Finding the pressure at which Hf2TeSe2S (P3m1) reaches a target lattice parameter a

We want to know at which pressure the lattice parameter a of Hf2TeSe2S (P3m1) comes to 3.7066 Å, allowing 0.0020 Å either way. PBE+D3(BJ) calculations in VASP will tell us. The settings you can choose from are 0, 0.5, 1, 1.5 and 2 GPa, and nothing in between can be run.

The calculation at 0.5 GPa comes out at 3.6961 Å. The current value is too low. We know that pressure usually shortens the lattice parameters. That points to 0 GPa as the next setting, and it gives 3.7071 Å. This is within the tolerance, so the search ends here.